This search targets a transverse strain of −0.21 % (within 0.02 %) for K2AgBi (Cmcm) by varying the strain along [100] under uniaxial stress. All runs use PBE in Quantum ESPRESSO. For this question I was limited to -1.5, -0.75, +0.75 and +1.5 %.

I start at −1.5 % and obtain 0.22 %.

At this point my result was too high. It is known that a crystal that is stretched in one direction usually shrinks across it, so the next setting I chose was +0.75 %, and it yielded −0.11 %.

A straight line through the last two runs reaches the target at about +1.43 %. The nearest available setting is +1.5 %, which gives −0.21 %.

The result agrees with −0.21 % within the tolerance, which concluded the search. In total I made three runs.